**Pressure as a control on the density of Si3Sn (P3m1)**

The task is to find the pressure at which the density of Si3Sn (P3m1) reaches 3.615 g/cm³, within 0.007 g/cm³, using PET-OMat-S calculations in UPET. The available settings were limited to 0, 1, 2 and 3 GPa.

With the setting at 0 GPa, the first result is 3.521 g/cm³. It is known that pressure raises the density. With the current value too low, this points to 1 GPa, and the result there is 3.571 g/cm³. Drawing a straight line through the last two results puts the target at about 1.9 GPa. Of the available settings, 2 GPa is nearest, and it gives 3.620 g/cm³. With this value inside the tolerance, the search stops after three runs.